Transverse speed of sound across crystals that contain palladium: search for a target value

Among 12 crystals that contain palladium, I searched for one whose transverse speed of sound is 2.15 km/s to within 0.04 km/s. Each candidate was calculated separately with SevenNet-l3i5 in SevenNet 0.13.0.

The volume per atom of each candidate is known from earlier calculations and is listed below.

| candidate | volume per atom (Å³) |
|---|---|
| Au3Pd5 (I4/mmm) | 16.381 |
| Co3Ni7PdPt (Pmmm) | 11.764 |
| CaZrPd2Sn2 (R3m) | 23.726 |
| CoNi6Pd (P4/mmm) | 11.427 |
| Co5Pd3 (Pm) | 12.840 |
| MnCoPd3Pt3 (Pmm2) | 14.976 |
| PdRu (P-3m1) | 14.799 |
| Ni3Pd (Pmmn) | 12.072 |
| FePdSi4 (R-3m) | 14.230 |
| NiPd (Pmmn) | 13.199 |
| Pd3Bi2O2 (R-3m) | 18.986 |
| Pd3Ir (Cu3Au type) | 15.201 |

Among crystals that contain palladium, earlier results indicate that a larger volume per atom usually comes with a lower transverse speed of sound. This tells me which candidate to try.

Starting candidate: Au3Pd5, result 1.75 km/s. Since the value falls short of the target, I took NiPd, whose volume per atom is smaller at 13.199 Å³. The result was 2.52 km/s. Linear estimate: volume per atom of about 14.728 Å³. Nearest remaining candidate: PdRu, 14.799 Å³. Result: 2.26 km/s. By a linear estimate from the last two results, the target corresponds to a volume per atom near 15.476 Å³. The closest candidate left is Pd3Ir, at 15.201 Å³. It gave 2.16 km/s. That matches the target of 2.15 km/s within the tolerance, so this is the crystal I was after.